**Identifying a crystal with a specified surface energy among films that contain carbon**

We looked for a surface energy of 0.895 J/m², within 0.100 J/m², among 10 films that contain carbon. One candidate at a time was calculated with PBEsol in VASP 6.6.1.

The following table reports, for each candidate, the mean nearest-neighbour distance obtained in earlier calculations.

```
candidate      crystal structure    film  mean nearest-neighbour distance (Å)
NbVC(11-20)                 P3m1   7.5 Å                               2.0116
Ti2CN(10-10)                R-3m   3.5 Å                               1.9816
Si4GeC3(010)                  Cm   4.8 Å                               1.9062
LaC2(001)                 I4/mmm  16.3 Å                               1.7175
TaNbC(11-20)                P3m1   6.2 Å                               2.1031
ZrSiC2(11-20)               P3m1   5.0 Å                               1.9475
TaWC(11-20)                 P3m1   7.7 Å                               2.0912
VC(11-20)                WC type   7.0 Å                               1.9821
Si2GeC(100)               Pmn2_1   6.8 Å                               1.9754
CaC2(010)                   C2/c   4.1 Å                               1.6486
```

The search is guided by a trend seen in earlier results for films that contain carbon. In these, a larger mean nearest-neighbour distance is mostly accompanied by a higher surface energy.

1. We started with Ti2CN(10-10), which gave 2.991 J/m².
2. To lower the result, the next candidate needed a smaller mean nearest-neighbour distance. LaC2(001), with 1.7175 Å, gave 0.929 J/m².

It is therefore the crystal that was looked for. The search required two runs.